The aim here is to find the pressure at which Ti2HgN2 (P4mm) has a lattice parameter a of 3.8154 Å, within 0.0040 Å. The calculations use PBEsol in Quantum ESPRESSO. We only have calculations at 0, 5, 10 and 15 GPa, so those are the settings to choose from.

We start at 0 GPa, which gives 3.8780 Å. The value so far is too high. Since pressure usually shortens the lattice parameters, the next setting to try is 5 GPa, which gives 3.8457 Å. A linear estimate from the last two runs points to about 9.7 GPa. We use 10 GPa, the closest setting available, and get 3.8176 Å. That is within the tolerance, so the search stops here.

To keep track, the runs above are listed again in the table, in the same order in which they were made.

```
pressure (GPa),a (Å)
0,3.8780
5,3.8457
10,3.8176
```